**Finding the biaxial strain in the (0001) plane that gives MoSe2 (P6_3/mmc) a chosen in-plane stress**

At what biaxial strain in the (0001) plane does the in-plane stress of MoSe2 (P6_3/mmc) reach -1.637 GPa, within 0.300 GPa? Calculations with PBE+D3(BJ) in VASP 6.6.1 answer this. The choice of settings is fixed. Calculations can be done at -1.5, -0.75, +0.75 and +1.5 %, and at no other values.

At -1.5 %, the first run gives -3.501 GPa. We know that more stretching needs more tensile stress. The current value is too low. This points to -0.75 % as the next setting. The result is -1.703 GPa. The result matches -1.637 GPa within the tolerance. We stop here.